Calculations with MACE-MPA-0 in MACE 0.3.16 were used to determine the pressure at which the lattice parameter a of SiGe (C2/c) reaches 7.8412 Å, within 0.0030 Å. No settings other than 0, 0.5, 1, 1.5 and 2 GPa were considered in the calculations.

The search is started at 1 GPa, where 7.8579 Å is obtained. The next run used 1.5 GPa, which gave 7.8424 Å. This setting was chosen on the side indicated by physics, since pressure usually shortens the lattice parameters and the preceding value was too high. The deviation from the target is within the tolerance. The search was therefore closed.